# Tuning the density of NaNbSO2 (P4/mmm) by pressure

Which pressure gives NaNbSO2 (P4/mmm) a density of 4.024 g/cm³, within 0.030 g/cm³? Runs with SevenNet-0 in SevenNet settle it. The search is limited to 0, 5, 10, 15 and 20 GPa, as runs at other settings are not possible.

The first run, at 0 GPa, gives 3.778 g/cm³. So far the result is too low. Because pressure raises the density, the search moves to 5 GPa, which gives 3.905 g/cm³. The last two results, joined by a straight line, hit the target at about 9.7 GPa. A run at 10 GPa, the nearest setting, gives 4.031 g/cm³. This meets the target of 4.024 g/cm³ within the tolerance, and the search ends after three runs.